For 11 crystals of space group R3 that contain sulfur, a lattice parameter a of 6.286 Å is sought, within 0.020 Å. One candidate at a time is calculated, using PBE in SIESTA 5.4.2.

The mean atomic mass of each candidate is available beforehand. It is shown here.

| candidate | mean atomic mass (u) |
|---|---|
| TiZnSb2S6 | 55 |
| Al2GaInS6 | 43 |
| Na2TaNbS6 | 51 |
| Mg2TiGeS6 | 36 |
| AlGaIn2S6 | 52 |
| LiTi2SbS6 | 42 |
| TiCdSb2S6 | 60 |
| CaTiSb2S6 | 52 |
| KLiTa2S6 | 60 |
| Li2TaNbS6 | 48 |
| MgTiSb2S6 | 51 |

Among crystals of space group R3 that contain sulfur, a higher mean atomic mass has mostly been found together with a larger lattice parameter a. The choice of candidates is guided by this.

1. The search begins with AlGaIn2S6. It gives 6.456 Å.
2. This is too high. So a crystal with a lower mean atomic mass is taken next: Li2TaNbS6, with 48 u. It gives 6.327 Å.
3. The result is too high. A lower mean atomic mass is therefore sought. Al2GaInS6 is chosen (43 u), and it gives 6.297 Å.

The target of 6.286 Å is met by this crystal. The search stops here.